This entry determines, by calculations with SevenNet-l3i5+D3(BJ) in SevenNet, the biaxial strain in the (001) plane that brings the mean nearest-neighbour distance of SrTiO3 (cubic perovskite) to 2.1249 Å within 0.0009 Å. Only the settings -1, -0.5, 0, +0.5 and +1 % may be used for the runs.

At +0.5 %, the starting point, the result is 2.1225 Å.

It is known that stretching a crystal usually moves its atoms apart. With the current value too low, the appropriate next setting is therefore +1 %, giving 2.1247 Å.

The result meets the target within the tolerance, and the search stops here, after two runs.